The search covers 10 crystals of four elements. Goal: a volume per atom of 12.5 Å³, within 0.6 Å³. Each candidate is run separately with PBEsol in VASP. Known in advance, the mean atomic mass of each candidate is listed below:

| candidate | mean atomic mass (u) |
|---|---|
| ZrPbS2F2 (P4mm) | 66.8 |
| SrEuSi3Ge (Imm2) | 66.1 |
| SiGePbC (Pm) | 80.0 |
| HfTiMo2O8 (Immm) | 45.5 |
| PtPbTeSe (R3m) | 152.2 |
| CaSn2PbO6 (Amm2) | 58.1 |
| BePb3SeS3 (R3m) | 100.7 |
| Al2GaIn2N5 (Imm2) | 42.3 |
| ZnHg2Te2S (Imm2) | 125.6 |
| MgZn2In2O6 (R3m) | 43.7 |

Earlier results for crystals of four elements show that a higher mean atomic mass mostly goes with a larger volume per atom. This guides the choice.

First up: SiGePbC. Result: 21.3 Å³.

The last result is above the target, so the search moves to a lower mean atomic mass. Al2GaIn2N5, with 42.3 u, gives 12.5 Å³.

This is the crystal that was looked for.